We determine the biaxial strain in its plane for which the minimum direct gap of WSeS (single layer) equals 2.20 eV within 0.03 eV, and we do so by running PBEsol calculations in VASP. Only the settings -2.4, -1.2, 0, +1.2 and +2.4 % are open to us for calculations.

At -1.2 %, our first run yields 2.01 eV. Because the result is too low and one run gives no direction, we add a run at -2.4 %, which yields 2.20 eV. Since the value is within the tolerance, the search ends.